Using SCAN in VASP, calculate the mean nearest-neighbour distance of 12 crystals that contain nitrogen one by one until one comes to 2.191 Å within 0.010 Å. Candidates with their known mean atomic mass:

```
candidate  structure  mean atomic mass (u)
TiN         P6_3/mmc                  30.9
AgAu2N        P4/mmm                 129.0
Ti2N          rutile                  36.6
GaN          WC type                  41.9
GaAlN2        P4/mmm                  31.2
Hf2CN             C2                  95.7
BaTaNO2         P4mm                  72.9
AlGaPN          Pmm2                  35.4
Hf2RuWN4        Pmmm                  87.2
TaMo2N3          R32                  69.1
ScGaB2N4       P-42m                  24.0
AlN         wurtzite                  20.5
```

Earlier results for crystals that contain nitrogen show that those with a higher mean atomic mass mostly have a larger mean nearest-neighbour distance. Used this to choose the next candidate. The first crystal calculated is TiN, giving 2.019 Å. Too low, so next a crystal with a higher mean atomic mass: BaTaNO2 (mean atomic mass 72.9 u), which gives 2.115 Å. From a linear estimate the target should lie at a mean atomic mass of about 106.1 u. The nearest candidate still untried is Hf2CN, at 95.7 u, which gives 2.262 Å. The last two results, joined by a straight line, meet the target at a mean atomic mass of about 84.7 u. Of the remaining crystals, Hf2RuWN4 (87.2 u) is closest. It gives 2.192 Å. This is the crystal sought (target 2.191 Å). Search stopped after four runs.